# Finding the biaxial strain in the (001) plane at which Co3Ni2Si10 (C2/m) reaches a target volume per atom

To determine at which biaxial strain in the (001) plane the volume per atom of Co3Ni2Si10 (C2/m) comes to 13.12 Å³ (within 0.03 Å³), we performed a series of MACE-MPA-0 calculations with MACE 0.3.16. Runs can be carried out only at -2.4, -1.2, 0, +1.2 and +2.4 %, with no intermediate settings.

The search starts at +2.4 % with a result of 13.39 Å³.

With the current value too high, the choice of the next setting follows from the fact that stretching a crystal usually gives it more volume. Accordingly, +1.2 % is calculated next and yields 13.24 Å³.

The linear estimate based on the last two runs is about +0.2 %, and the closest setting that can be used, 0 %, gives 13.11 Å³.

The value is within the tolerance, which ends the search.